SiGe3Sn4 (P3m1): adjusting biaxial strain in the (0001) plane to reach a chosen volume per atom

We want to find the biaxial strain in the (0001) plane at which the volume per atom of SiGe3Sn4 (P3m1) reaches 29.50 Å³, within 0.10 Å³. To answer this, we run calculations with PBEsol in Quantum ESPRESSO. The calculations are possible at -1.5, 0, +1.5 and +3 % and at no other setting.

The search starts at 0 %, where the result is 28.19 Å³. So far the result is too low. We know that stretching a crystal usually gives it more volume. This points to +3 %, which yields 29.47 Å³. This meets the target of 29.50 Å³ within the tolerance, and the search finishes after two runs.